The aim was to find which of 9 sheets that contain antimony had an ionisation energy of 4.955 eV, within 0.060 eV. The ionisation energy was calculated with r2SCAN+D3(BJ) in VASP for one candidate at a time. Structural relaxation had been carried out separately, with PBE+D3(BJ), prior to these calculations.

Earlier calculations had already provided the band gap for each candidate, as shown below.

| candidate | form | band gap (eV) |
|---|---|---|
| Bi2Sb4Te3Se6 | single layer | 1.14 |
| BiSbTeSe2 | single layer | 1.19 |
| BiSbBr6 | 2 layers | 2.73 |
| Sb2Se3 | single layer | 1.05 |
| Sb4Te3S3 | single layer | 0.84 |
| Sb2Te2S | 2 layers | 0.47 |
| BiSbI6 | single layer | 2.58 |
| Sb4Te4SeS | single layer | 0.92 |
| Sb4Se3S3 | 2 layers | 1.13 |

Among sheets that contain antimony, a larger band gap had been found mostly to go with a higher ionisation energy in earlier results. The search made use of this trend.

1. The search began with BiSbI6, which gave an ionisation energy of 6.413 eV.
2. The value lay above the target, so the search moved to a smaller band gap. For Sb4Te3S3, with 0.84 eV, the calculation gave 5.342 eV.
3. Being too high, the result led to the choice of Sb2Te2S, a crystal with a smaller band gap of 0.47 eV, which yielded 4.920 eV.

The value agreed with the target of 4.955 eV, so this crystal was taken as the one sought.